Problem: at which biaxial strain in the (010) plane does the density of Na2SiO3 (Cmc2_1) reach 2.61 g/cm³, to within 0.01 g/cm³? This is answered by calculations with PET-MAD-S 1.6 in UPET. Only -2.4, -1.2, 0, +1.2 and +2.4 % may be used as settings for the runs.

Starting at 0 %, the calculation gives 2.66 g/cm³. At present the value is too high. It is known that stretching a crystal usually lowers its density, so the search moves to +1.2 %. This gives 2.62 g/cm³. The result agrees with the target of 2.61 g/cm³ within the tolerance, so no further runs are needed.